### Density of In2Ni3Pd (P-6m2) as a function of biaxial strain in the (0001) plane

Target: a density of 9.01 g/cm³ ± 0.01 g/cm³ for In2Ni3Pd (P-6m2). Parameter varied: biaxial strain in the (0001) plane. Method: PBEsol, VASP 6.6.1. The available settings are limited to -1.5, -1, -0.5 and 0 %, and each run uses one of these.

First setting: 0 %. Result: 8.95 g/cm³. The current result is too low. It is known that stretching a crystal usually lowers its density, so the search moves to -0.5 %, where the value is 9.01 g/cm³. The value is within the tolerance, which ends the search after two runs.